We have 14 crystals that contain indium and want the one with a bulk modulus of 228.82 GPa, allowing 6.00 GPa. The bulk modulus is calculated with PET-MAD-S 1.6 in UPET for one candidate at a time. From earlier calculations we already know the volume per atom of every candidate. Here they are:

<table>
<tr><th>candidate</th><th>structure</th><th>volume per atom (Å³)</th></tr>
<tr><td>NaIn3</td><td>Cu3Au type</td><td>25.1</td></tr>
<tr><td>GaIn2B3Sb6</td><td>P3m1</td><td>24.7</td></tr>
<tr><td>Al2InBSb4</td><td>R3m</td><td>27.9</td></tr>
<tr><td>Sc2In2P3F3</td><td>C2</td><td>20.4</td></tr>
<tr><td>AlIn5SbAs3N2</td><td>P1</td><td>23.3</td></tr>
<tr><td>In3TlAs3P</td><td>Amm2</td><td>28.3</td></tr>
<tr><td>Y2ScAl2In3N8</td><td>Pm</td><td>11.8</td></tr>
<tr><td>Li2AlInS4</td><td>I-4</td><td>21.3</td></tr>
<tr><td>AlGaInN3</td><td>I4mm</td><td>10.9</td></tr>
<tr><td>Sc2Al3GaIn2N8</td><td>C2/m</td><td>10.2</td></tr>
<tr><td>Y2AlIn5</td><td>I4/mmm</td><td>23.6</td></tr>
<tr><td>InPt7</td><td>Fm-3m</td><td>15.7</td></tr>
<tr><td>LiInAg2</td><td>Heusler</td><td>17.9</td></tr>
<tr><td>In5Sb3As2</td><td>R3m</td><td>32.3</td></tr>
</table>

To choose the next candidate, we use a trend seen in earlier results for crystals that contain indium: those with a larger volume per atom mostly have a lower bulk modulus.

The first candidate is LiInAg2, and its bulk modulus comes out as 63.24 GPa. Too low. Next is Sc2Al3GaIn2N8, whose volume per atom is smaller, at 10.2 Å³. Its result is 229.89 GPa. This lies within the tolerance of the target, so we have found our crystal.